The question considered is which of 12 crystals of two elements reaches a Debye temperature of 365 K, with a tolerance of 20 K. The Debye temperature is computed candidate by candidate, with LDA in GPAW. Values of mean nearest-neighbour distance from earlier calculations are available for all candidates and are shown here.

```
candidate	structure	mean nearest-neighbour distance (Å)
Si3Sn	R-3m	2.42
GaP	zinc blende	2.35
VO2	fluorite	2.02
TiC	zinc blende	2.01
NbAs	I4_1md	2.59
HfCu	CsCl type	2.74
SnS	rock salt	2.84
FeRh	CsCl type	2.54
SrB6	Pm-3m	1.87
AgMo3	Cu3Au type	2.77
CaLi2	cubic Laves	3.19
ZrC	rock salt	2.32
```

The search draws on a tendency seen in earlier results for crystals of two elements, where those with a larger mean nearest-neighbour distance mostly have a lower Debye temperature.

The search starts with VO2, which gives 769 K. To bring the result down, a crystal with a larger mean nearest-neighbour distance is chosen, namely AgMo3 at 2.77 Å, and it yields 417 K. A linear estimate from the last two results places the target near a mean nearest-neighbour distance of 2.88 Å. The closest remaining candidate is SnS, at 2.84 Å, which yields 298 K. After three runs, the search is complete and has not found the wanted crystal. The interval from 2.77 Å to 2.84 Å is where its mean nearest-neighbour distance is expected to lie, judging by the results so far and the search rule, yet no remaining candidate falls inside it. The value closest to the aim of 365 K was 417 K, obtained for AgMo3.